I had 9 crystals of space group P3m1 that contain tellurium and wanted one with a longitudinal speed of sound of 3.23 km/s, give or take 0.04 km/s. Using MACE-MPA-0 in MACE, I calculated the longitudinal speed of sound for one candidate after another. Before choosing, it helps to look at the mean nearest-neighbour distance of the candidates, which earlier calculations have already supplied. The table below gathers them.

```
candidate,mean nearest-neighbour distance (Å)
Mg8Hg4Te7Se4S,2.6942
Mg6TeS5,2.5043
Sr3GeTe,3.2924
Cd4Te2SeS,2.7219
Zn4Te2SeS,2.5132
Mg2Cd2TeS3,2.5470
ZnCoTe2,2.5526
CaZnTeSe,2.6481
Hg4Te2SeS,2.7403
```

In earlier results for crystals of space group P3m1 that contain tellurium, a larger mean nearest-neighbour distance is mostly paired with a lower longitudinal speed of sound. I used that pattern to decide which candidate to try.

The first candidate is Mg6TeS5, and its longitudinal speed of sound comes out as 5.37 km/s. Since the value is too high, I chose Sr3GeTe, with a mean nearest-neighbour distance of 3.2924 Å, which is larger. The result is 3.23 km/s. The search ends with Sr3GeTe, which gives 3.23 km/s, after two runs.